The question here is which of 12 crystals that contain silicon has a density of 6.14 g/cm³, within 0.30 g/cm³. The density is calculated one candidate at a time with LDA in SIESTA 5.4.2.

The mean atomic mass of each candidate is already known and is listed in the following table.

<table>
<tr><th>candidate</th><th>structure</th><th>mean atomic mass (u)</th></tr>
<tr><td>Hf2SiO</td><td>R-3m</td><td>100</td></tr>
<tr><td>Ti3SiSe8</td><td>C2/m</td><td>67</td></tr>
<tr><td>TiSi2GeO8</td><td>P3m1</td><td>25</td></tr>
<tr><td>Nb5SiC6</td><td>P31m</td><td>47</td></tr>
<tr><td>SiGe</td><td>P-6m2</td><td>50</td></tr>
<tr><td>Ni3PtSi3Ge</td><td>Pm</td><td>66</td></tr>
<tr><td>HfTa2WSi4</td><td>Pm</td><td>105</td></tr>
<tr><td>HfTi2NiSi4</td><td>Pm</td><td>56</td></tr>
<tr><td>Co3RuSi8</td><td>Pmmm</td><td>42</td></tr>
<tr><td>CoRuSiGe</td><td>P4mm</td><td>65</td></tr>
<tr><td>Cu2HgSiTe4</td><td>Pmn2_1</td><td>108</td></tr>
<tr><td>Ni5Pd3Si8</td><td>Cm</td><td>52</td></tr>
</table>

For crystals that contain silicon, previous results indicate that the density is mostly higher where the mean atomic mass is higher. This trend is used to choose candidates.

The search begins with HfTa2WSi4. Its calculated density is 11.63 g/cm³.

To bring the value down, we go to a lower mean atomic mass. The candidate Ni5Pd3Si8, at 52 u, gives 6.88 g/cm³.

A straight line through the last two results places the target at a mean atomic mass of about 44 u. The closest remaining candidate is Co3RuSi8 (42 u), which gives 5.39 g/cm³.

From a linear estimate through the last two results, the target lies near a mean atomic mass of 47 u. The closest remaining candidate is Nb5SiC6, at 47 u, which gives 6.34 g/cm³.

It matches the target of 6.14 g/cm³ within the tolerance, and the search stops after four runs.